The question was at which biaxial strain in the (001) plane the mean nearest-neighbour distance of RbAlO2 (Fd-3m) reaches 2.135 Å, within 0.001 Å. We answered it with PBEsol calculations in VASP. Calculations could be set up at 0, +0.8, +1.6 and +2.4 % and at no other settings.

The first run, at 0 %, gave 2.140 Å. After the first run at the end of the range gave too high a value, the only settings left were on one side of it. We ran +0.8 % next. The result was 2.135 Å. The value was within the tolerance, so we stopped after two runs.